## Tuning the band gap of Cs2AgBiBr6 (Fm-3m) by biaxial strain in the (001) plane

At what biaxial strain in the (001) plane does Cs2AgBiBr6 (Fm-3m) have a band gap of 0.99 eV, to within 0.01 eV? I find out with calculations in GPAW, using PBEsol. For this question I am restricted to runs at -2.4, -1.6, -0.8 and 0 %.

The first run, at 0 %, gives 1.07 eV.

I began at an extreme setting, and the value came out too high. That leaves the settings on a single side, and of these I take -1.6 % next. The result is 0.95 eV.

The linear estimate through the last two points is -1.07 %. Taking the nearest available setting, -0.8 %, I obtain 1.01 eV.

I end the search without a match. Between -1.6 % and -0.8 %, two neighbouring settings, the result passes 0.99 eV, yet both fall outside the tolerance. Of the two, -0.8 % comes closest with 1.01 eV. Interpolating linearly, I place the target at about -1.07 %.